Calculations with RPBE in SIESTA serve to determine the biaxial strain in the (001) plane at which Na2LiS3 (Amm2) reaches a band gap of 0.56 eV, within 0.01 eV. Structures used here come from an earlier relaxation with PBEsol. The accessible settings are limited to -2, -1, 0, +1 and +2 %, and no intermediate values can be run.

The first run, at 0 %, gives 0.60 eV. The result lies above the target, but one run cannot tell which way to move. At −1 %, the second run gives 0.56 eV. This meets the target of 0.56 eV within the tolerance, and no further runs are needed after two runs.